### Target band gap of CdCu2SiTe4 (I-42m): determination of the strain along [110] under uniaxial stress

Target: a band gap of 1.175 eV for CdCu2SiTe4 (I-42m), within 0.009 eV, set by strain along [110] under uniaxial stress. Runs use HSE06 in VASP 6.6.1. The crystal structures were relaxed beforehand with PBEsol. The accessible settings are limited to 0, +0.8, +1.6 and +2.4 %.

At 0 %, the first result is 1.242 eV. Since the first run, at an extreme setting, came out too high, only the settings on one side remain. Setting +0.8 % follows and gives 1.180 eV. The target 1.175 eV is met within the tolerance, which ends the search after two runs.